**A target ionisation energy among films with (001) faces that contain germanium**

The aim here is to find, among 11 films with (001) faces that contain germanium, one with an ionisation energy of 5.25 eV to within 0.10 eV. Each candidate is calculated in turn using PBE in Quantum ESPRESSO.

Earlier calculations give the band gap of each candidate, as listed below.

```
candidate,crystal structure,film,band gap (eV)
Ga2Ge2O7(001),C2/c,9.3 Å,2.81
Al4GeO8(001),C2/m,22.8 Å,1.93
Si2Ge(001),C2/m,"3.8 Å, H-capped",1.94
Si4Ge(001),C2/m,"8.3 Å, H-capped",1.51
ZrGeO4(001),I4_1/a,8.0 Å,3.67
Ge(001),P4_32_12,"5.3 Å, H-capped",1.76
GeTe(001),Pnma,8.5 Å,0.61
GeSnO4(001),P2_1/c,7.7 Å,1.15
Si3Ge(001),Cmcm,"5.9 Å, H-capped",1.53
GeO2(001),rutile,5.8 Å,2.19
SiGeO4(001),P2_1,21.4 Å,2.57
```

Among films with (001) faces that contain germanium, earlier results indicate that the band gap and the ionisation energy tend to rise together. This is used to guide the choice. We begin with Ga2Ge2O7(001), whose ionisation energy comes out as 7.35 eV. Since the result is above the target, the next candidate should have a smaller band gap. We pick Si3Ge(001) (1.53 eV), which gives 4.83 eV. A linear estimate through the two most recent results gives a band gap of about 1.74 eV. Of the candidates still available, Ge(001) lies nearest at 1.76 eV, and its result is 5.22 eV. This is the crystal we were looking for, so the search stops here.